The aim is to find the strain along [1-100] under uniaxial stress at which KScO2 (R-3m) has a maximum zone-centre phonon frequency without LO shift of 513.21 cm⁻¹, to within 0.90 cm⁻¹. Calculations use PBEsol in VASP. Calculations can be done at -3, -1.5, 0, +1.5 and +3 % only, which sets the resolution of the answer.

Starting from 0 %, the calculation returns 520.33 cm⁻¹.
The first value is too high, and one point gives no direction. The run at -1.5 % returns 525.98 cm⁻¹.
The straight line through the last two results meets the target at roughly +1.9 %. Running at the nearest setting, +1.5 %, gives 514.77 cm⁻¹.
Right direction, not far enough: we move on to +3 % and obtain 510.51 cm⁻¹.
Neither +1.5 % nor +3 % meets the tolerance, although the target of 513.21 cm⁻¹ lies between their results and the two settings are neighbours. The closest result is 514.77 cm⁻¹, from +1.5 %. Drawing a straight line between both results gives about +2.0 % for the target.